Target: Young's modulus of 238 GPa, within 10 GPa, among 9 crystals that contain germanium. Method SevenNet-l3i5, program SevenNet, one candidate per run. Earlier calculations give the formation energy of all candidates. They are collected in the following table.

| candidate | formation energy (eV/atom) |
|---|---|
| PdIr3Si2Ge2 (Pm) | −0.5302 |
| Si3Ge3N8 (R3) | −0.5183 |
| Mg2SiGeO6 (R3) | −2.4028 |
| TiGe4SnO12 (C2) | −1.8342 |
| Si3GeO8 (Immm) | −2.3451 |
| Mg4Zr2SiGeN8 (P1) | −0.9898 |
| MgGeAs2 (Pna2_1) | −0.2802 |
| Sr4Al3GaGe4 (P-6m2) | −0.4909 |
| HgGeO3 (R32) | −0.9150 |

Earlier results for crystals that contain germanium show that those with a higher formation energy mostly have a lower Young's modulus. This trend, which holds for crystals that contain germanium, was used to guide the choice. The first candidate is Si3GeO8. Its Young's modulus comes out as 410 GPa. Too high. Next is HgGeO3, whose formation energy is higher (−0.9150 eV/atom). Result: 69 GPa. The target corresponds, by a straight line through the two latest results, to a formation energy of about −1.6238 eV/atom. TiGe4SnO12 is closest at −1.8342 eV/atom. It gives 111 GPa. Search closed without a match. From the results so far and the rule used to guide the search, the wanted crystal is expected to have a formation energy between −2.3451 eV/atom and −1.8342 eV/atom, but none of the untried candidates falls in that range. The closest result was obtained for TiGe4SnO12, at 111 GPa. Runs made: three runs.